The band gap of MgAl2O4 (spinel) is to be brought to 3.3 eV, within 0.1 eV, by adjusting the share of Al replaced by Ga. Each run is an LDA calculation in Quantum ESPRESSO. Before these calculations, the structures were relaxed with r2SCAN. The available runs are limited to the settings 0, 25, 50, 75 and 100 %.

A first run at 0 % gives 5.3 eV. At the extreme setting used first, the value was too high. This leaves only the settings on one side to be tried. The run at 25 % gives 4.5 eV. The previous step moved towards the target without reaching it. Continuing to 75 % yields 3.5 eV. Since the last step helped but fell short, the setting is taken further, to 100 %, where the result is 3.3 eV. This falls within the tolerance of the target, so the search ends.